In-plane stress of InAg2Au (P3m1) as a function of biaxial strain in the (11-20) plane

Question: at which biaxial strain in the (11-20) plane does the in-plane stress of InAg2Au (P3m1) reach 0.7 GPa, within 0.2 GPa? We answer this with PBE calculations in VASP 6.6.1. Runs can be done at -2.4, -1.2, +1.2 and +2.4 % and nowhere else. Any answer has to come from one of these settings.

Run 1 is at -1.2 % and gives -0.3 GPa. The search stands at a value that is too low. It is known that more stretching needs more tensile stress. Following that, the next setting is +2.4 %. It gives 1.3 GPa. The last two runs suggest, by a straight line, a setting of about +1.0 %. The closest we can use is +1.2 %. It gives 0.3 GPa. +1.2 % and +2.4 % are neighbours among the available settings. Their results bracket the target of 0.7 GPa. Neither result is close enough. The better of the two is +1.2 %, which gives 0.3 GPa. On a straight line between them, the target would sit at about +1.7 %.